**The surface energy of films with (001) faces and how to select by it**

The task is to pick from 10 films with (001) faces the one whose surface energy comes within 0.1 J/m² of 2.2 J/m². Calculations with vdW-DF-cx in SIESTA 5.4.2 are run for one candidate at a time.

Earlier calculations give the mean nearest-neighbour distance of each candidate, as listed in the table below.

| candidate | crystal structure | film | mean nearest-neighbour distance (Å) |
|---|---|---|---|
| NaCl(001) | rock salt | 11.2 Å | 2.821 |
| MgO(001) | rock salt | 12.6 Å | 2.126 |
| Pd(001) | fcc | 5.9 Å | 2.729 |
| LuBi(001) | rock salt | 18.4 Å | 3.046 |
| Al4Ni3(001) | C2/m | 13.6 Å | 2.403 |
| AlAu2(001) | I4/mmm | 13.1 Å | 2.747 |
| ZnO(001) | rock salt | 14.9 Å | 2.130 |
| SnO2(001) | rutile | 4.8 Å | 2.012 |
| CdSb(001) | Pbca | 12.7 Å | 2.811 |
| Ba2SnO4(001) | I4/mmm | 13.3 Å | 2.270 |

For films with (001) faces, earlier results indicate that mean nearest-neighbour distance and surface energy mostly run against each other. A larger mean nearest-neighbour distance tends to mean a smaller value of surface energy, and we let this steer the search. The first candidate is Al4Ni3(001), and its surface energy comes out as 1.9 J/m². We are below the target and therefore move to a smaller mean nearest-neighbour distance. For Ba2SnO4(001), at 2.270 Å, we find 0.7 J/m². The result for Ba2SnO4(001) moved away from the target, against the rule of thumb, so the mean nearest-neighbour distance is not all that counts. We continue the search. We are below the target and therefore move to a smaller mean nearest-neighbour distance. For MgO(001), at 2.126 Å, we find 1.3 J/m². This is too low, so we turn to a crystal with a smaller mean nearest-neighbour distance: SnO2(001), whose mean nearest-neighbour distance is 2.012 Å. It gives 2.2 J/m². This is the crystal we were looking for, and it took four runs to find it.